Which of these 13 films that contain lanthanum has a work function of 3.3 eV, give or take 0.1 eV? We go through them one by one, computing the work function with PBEsol in Quantum ESPRESSO.

From earlier calculations we already know the mean nearest-neighbour distance of each candidate, which is listed here:

```
candidate          crystal structure                     film  mean nearest-neighbour distance (Å)
BaSr2La3(11-20)                    –  12 Å, Ba at the surface                                 3.59
LaMg2Ni(001)                    Cmcm                   16.5 Å                                 2.74
LaY(001)                           –  10 Å, La at the surface                                 3.52
LaMn2Si2(101)                 I4/mmm                   11.1 Å                                 2.47
LaNi2Si(11-20)                  R-3m                    8.0 Å                                 2.45
LaMnSi2(001)                    Cmcm                    4.0 Å                                 2.54
La2Y(10-10)                        –   10 Å, Y at the surface                                 3.46
LaAu(110)                  CsCl type                   15.8 Å                                 3.08
La2Sb(100)                    I4/mmm                    4.6 Å                                 3.18
La2CuAgSi2(11-20)              P-6m2                    6.4 Å                                 2.61
La2AuPt(010)                    Amm2                    3.9 Å                                 2.85
LaNi2SiGe(110)                  I4mm                    4.1 Å                                 2.37
BaSr2La(010)                       –  13 Å, La at the surface                                 3.87
```

We lean on earlier results for films that contain lanthanum here, which show that those with a larger mean nearest-neighbour distance mostly have a smaller work function. Our first pick is LaY(001). It comes out at 2.9 eV. The value is too low. The next choice is therefore La2Sb(100), which has a smaller mean nearest-neighbour distance of 3.18 Å, and its result is 2.8 eV. For La2Sb(100) the rule of thumb fails, and the result drifts away from the target. So the mean nearest-neighbour distance isn't everything, and we carry on. We're below the target, so we pick LaMg2Ni(001), whose mean nearest-neighbour distance of 2.74 Å is smaller. That gives 3.3 eV. With that result, close to 3.3 eV, this crystal is the one the search was looking for.